This part searches for a value of the biaxial strain in the (10-10) plane that brings the effective electron mass of Ga6As5P (P3m1) to 0.064 mₑ. Results within 0.006 mₑ count as a match. The method is PBEsol, and the program is VASP. Results can be computed for -2.4, -1.2, 0 and +1.2 %, but not for any other setting.

I started at -1.2 %. This gives 0.144 mₑ. The first result is too high. It is not yet clear which way to go. To find out, a run at -2.4 % follows. It gives 0.149 mₑ. The value moved away from the target. I therefore switched to the other side, to 0 %. The result is 0.067 mₑ. This result is within the tolerance of the target. The search ends here.